To answer at which strain along [001] under uniaxial stress the density of MnCoNi6 (Pmm2) reaches 8.566 g/cm³ within 0.009 g/cm³, runs with PBE in VASP are carried out. Within this work, runs are possible at 0, +1.5, +3 and +4.5 % and at no other settings.

A first run is made at +4.5 % and gives 8.502 g/cm³.

It is known that stretching a crystal usually lowers its density. With the present value too low, the next run therefore uses +3 %, which yields 8.560 g/cm³.

Since this result is close enough to the target of 8.566 g/cm³, the search ends.